Search for the share of In replaced by Ga at which ScIn3O6 (R3) reaches a given lattice parameter c

Goal: a lattice parameter c of 14.348 Å for ScIn3O6 (R3), within 0.040 Å, by varying the share of In replaced by Ga. All runs use PBE in Quantum ESPRESSO. The available settings are 0, 33.3, 66.7 and 100 %. Runs at other settings are not possible.

A first run at 66.7 % yields 13.992 Å. The result lies below the target, and a single run gives no direction. The run at 100 % gives 13.839 Å. Since the last step led away from the target, the search turns to 33.3 %, which gives 14.348 Å. This is within the tolerance, so the search ends.